Finding the biaxial strain in the plane normal to [001] at which SnSe (GeS type) reaches a target shortest interatomic distance

Using the unnamed code at the r2SCAN+rVV10 level, I search for the biaxial strain in the plane normal to [001] that brings the shortest interatomic distance of SnSe (GeS type) to 2.752 Å, with a tolerance of 0.001 Å. Only the settings -0.25, 0, +1.05 and +4.24 % could be computed, so the answer has to be chosen from among them.

The initial run at −0.25 % gives a value of 2.758 Å. My first result, obtained at one limit of the settings, exceeded the target. With only one direction left to explore, I ran 0 % next and obtained 2.757 Å. A linear estimate from the last two points gives about +1.25 %. I therefore run at +1.05 %, the nearest available setting, and get 2.752 Å. This matches the target of 2.752 Å within the tolerance, so I stopped the search after three runs.

The table below lists all runs described above, in the order in which I performed them.

| strain (%) | shortest distance (Å) |
|---|---|
| −0.25 | 2.758 |
| 0 | 2.757 |
| 1.05 | 2.752 |